Task: determine the biaxial strain in the (001) plane for which the phonon-limited electron mobility at 300 K in the strained plane of ZnS (zinc blende) equals 445 cm²/(V s) to within 1 cm²/(V s), using PBEsol calculations in Quantum ESPRESSO 7.5. Mobilities combine HSE06 bands (VASP) with GGA electron–phonon couplings (Quantum ESPRESSO). Calculations can only be run at the following settings: -2, -1, 0, +1 and +2 %.

The first run, at 0 %, gives 460 cm²/(V s).

The result is too high. To find the direction a second run is needed: at +2 % it gives 445 cm²/(V s).

This meets the target: at +2 % the value is 445 cm²/(V s), against 445 cm²/(V s), after two runs.